# The maximum zone-centre phonon frequency without LO shift across crystals that contain cadmium: a search for one value

Which of 15 crystals that contain cadmium has a maximum zone-centre phonon frequency without LO shift of 640 cm⁻¹, within 20 cm⁻¹? We calculate the maximum zone-centre phonon frequency without LO shift with MACE-MPA-0 in MACE, one candidate at a time. The mean atomic mass is known for all candidates. The table collects it.

| candidate | structure | mean atomic mass (u) |
|---|---|---|
| Mg3Zn4CdTe8 | Pm | 91.73 |
| MnCdO2 | R-3m | 49.84 |
| CdCoPt2O4 | P2/m | 78.19 |
| CdPb4Te5 | C2/m | 157.92 |
| MgZn2Cd3O6 | P31m | 49.02 |
| CdPb2Se3 | P-3m1 | 127.29 |
| MnCd2Rh | Heusler | 95.67 |
| Zn4CdS5 | R3m | 53.42 |
| Li2CdSiO4 | C2/m | 27.30 |
| Mg2Zn3CdSe6 | P3m1 | 69.25 |
| Y4CdAgHg2 | R-3m | 122.14 |
| CdS | wurtzite | 72.23 |
| Mn2CdFe4Sn | R-3m | 70.55 |
| CdAuSn | P6_3/mmc | 142.70 |
| Zn3CdO4 | R3m | 46.57 |

The choice follows a trend seen in earlier results for crystals that contain cadmium. Those with a higher mean atomic mass mostly have a lower maximum zone-centre phonon frequency without LO shift.

First we calculate MnCd2Rh, which gives a maximum zone-centre phonon frequency without LO shift of 174 cm⁻¹.

That is too low, so we turn to a crystal with a lower mean atomic mass: Li2CdSiO4, with 27.30 u. It gives 646 cm⁻¹.

That value matches the target, 640 cm⁻¹, and the search ends after two runs.